# As2Te2S (C2/m): biaxial strain in the (100) plane needed for a given mean nearest-neighbour distance

For As2Te2S (C2/m), the question is which biaxial strain in the (100) plane gives a mean nearest-neighbour distance of 2.637 Å within 0.001 Å. Each run is a PBE+D3(BJ) calculation in GPAW. The entries for this crystal cover -1.2, 0, +1.2 and +2.4 % and no other settings.

The search begins at 0 % with a result of 2.626 Å. The value so far is too low. Since stretching a crystal usually moves its atoms apart, the next run uses +1.2 %, which gives 2.631 Å. By linear estimate from the last two runs, the target lies near +2.6 %. The run at +2.4 %, the closest setting available, gives 2.637 Å. This value is close enough to 2.637 Å, so no further runs are needed. Total: three runs.